Among 16 cadmium vacancies, we look for a defect formation energy of 0.9 eV within 0.1 eV. Candidates are run one after another with SevenNet-l3i5 in SevenNet 0.13.0. From earlier calculations, the outward shift of the neighbours of every candidate is already known:

```json
[
  {"candidate": "ZrHfCd2O6", "crystal structure": "R3", "defect": "Cd vacancy (site 1 of 2), cell of 29 atoms", "mean outward shift of neighbours (Å)": 0.194},
  {"candidate": "MgCd2O3", "crystal structure": "P-3m1", "defect": "Cd vacancy, cell of 23 atoms", "mean outward shift of neighbours (Å)": 0.105},
  {"candidate": "Na2SrCdSb2", "crystal structure": "Pmc2_1", "defect": "Cd vacancy, cell of 23 atoms", "mean outward shift of neighbours (Å)": 0.034},
  {"candidate": "ZnCd6Se3S4", "crystal structure": "R3m", "defect": "Cd vacancy (site 4 of 6), cell of 41 atoms", "mean outward shift of neighbours (Å)": -0.080},
  {"candidate": "MgCdSn2O6", "crystal structure": "R3", "defect": "Cd vacancy, cell of 39 atoms", "mean outward shift of neighbours (Å)": 0.060},
  {"candidate": "CdSe", "crystal structure": "zinc blende", "defect": "Cd vacancy, cell of 31 atoms", "mean outward shift of neighbours (Å)": -0.243},
  {"candidate": "SrCd2As2", "crystal structure": "P-3m1", "defect": "Cd vacancy, +1.2% biaxial strain in the (0001) plane, cell of 29 atoms", "mean outward shift of neighbours (Å)": 0.027},
  {"candidate": "CdHgSeS", "crystal structure": "R3m", "defect": "Cd vacancy, cell of 27 atoms", "mean outward shift of neighbours (Å)": -0.269},
  {"candidate": "In2CdSe4", "crystal structure": "P-42m", "defect": "Cd vacancy, cell of 27 atoms", "mean outward shift of neighbours (Å)": -0.691},
  {"candidate": "BaAlCdSi2", "crystal structure": "P3m1", "defect": "Cd vacancy, cell of 29 atoms", "mean outward shift of neighbours (Å)": -1.080},
  {"candidate": "ZnCdSeS", "crystal structure": "P3m1", "defect": "Cd vacancy (next to 3 S and 1 Se), cell of 31 atoms", "mean outward shift of neighbours (Å)": -0.174},
  {"candidate": "Cd4Te3Se", "crystal structure": "R3m", "defect": "Cd vacancy (site 1 of 2), −3% biaxial strain in the (111) plane, cell of 31 atoms", "mean outward shift of neighbours (Å)": -0.315},
  {"candidate": "MgCd3Se4", "crystal structure": "R-3m", "defect": "Cd vacancy (site 1 of 2), cell of 31 atoms", "mean outward shift of neighbours (Å)": 0.037},
  {"candidate": "Zn3CdSe2S2", "crystal structure": "P3m1", "defect": "Cd vacancy, cell of 31 atoms", "mean outward shift of neighbours (Å)": -0.310},
  {"candidate": "CdS", "crystal structure": "zinc blende", "defect": "Cd vacancy, cell of 31 atoms", "mean outward shift of neighbours (Å)": -0.120},
  {"candidate": "MgCdS2", "crystal structure": "P3m1", "defect": "Cd vacancy, cell of 35 atoms", "mean outward shift of neighbours (Å)": -0.082}
]
```

For cadmium vacancies, earlier results mostly pair a larger outward shift of the neighbours with a higher defect formation energy. Candidates are picked with this in mind.

1. For the Cd vacancy in CdS, the first candidate, the result is 1.9 eV.
2. Above target, so we choose a smaller outward shift of the neighbours. The Cd vacancy in Cd4Te3Se (-0.315 Å) gives 0.9 eV.

Here the search ends, since this is the crystal that was looked for.